Which of 8 films that contain copper has an electron affinity of 4.22 eV, give or take 0.04 eV? To answer this, we calculate the electron affinity of one candidate after another, using LDA in GPAW. All calculations start from structures that were relaxed with PBEsol in a previous step. For every candidate the band gap is known from earlier calculations, and the table below summarises these values.

```
candidate       crystal structure                     film  band gap (eV)
GaCuS2(11-20)                P3m1                    5.6 Å          0.886
InCuSe2(11-20)                R3m                    8.2 Å          0.281
MgCu2O3(100)                 Pmmn                    8.0 Å          0.183
AlCuSe2(110)                I-42d                    3.9 Å          2.399
CuInS2(110)                 I-42d                    5.8 Å          0.894
GaCuSe2(110)                I-42d                    7.9 Å          1.061
LiCuBr2(100)               Pmn2_1                    6.0 Å          2.248
Li3Cu2I5(110)                   –  10 Å, Cu at the surface          1.481
```

Since earlier results for films that contain copper show that those with a larger band gap mostly have a smaller electron affinity, we let the band gap guide our choice.

1. Our first choice is InCuSe2(11-20). Its electron affinity is 4.79 eV.
2. Because the value is above the target, we look for a larger band gap and take GaCuSe2(110) (1.061 eV). Its result is 4.11 eV.
3. A straight line through the last two results puts the target at a band gap of about 0.935 eV. Of the candidates left, CuInS2(110) is closest, at 0.894 eV. It gives 4.40 eV.

After three runs, the search ends without a match. Judging by the results so far and the rule that guided the search, the crystal we want should have a band gap between 0.894 eV and 1.061 eV, yet none of the untried candidates falls in that range. The closest result was that of GaCuSe2(110), at 4.11 eV.